Finding the strain along [1-100] under uniaxial stress that gives YScAlN3 (P3m1) a chosen density

At which strain along [1-100] under uniaxial stress does the density of YScAlN3 (P3m1) reach 5.054 g/cm³, within 0.006 g/cm³? Calculations with LDA in Quantum ESPRESSO 7.5 answer this. Calculations are available only at the following settings: -2.4, -1.2, 0, +1.2 and +2.4 %.

A first run at 0 % yields 5.113 g/cm³.

The value so far is too high. Since stretching a crystal usually lowers its density, the next setting should lie on the side this indicates, so we try +2.4 %. It gives 5.052 g/cm³.

With this, the target of 5.054 g/cm³ is met within the tolerance, and the search is complete.

By interpolation between the runs, we can estimate that exactly 5.054 g/cm³ is reached at about +2.32 %.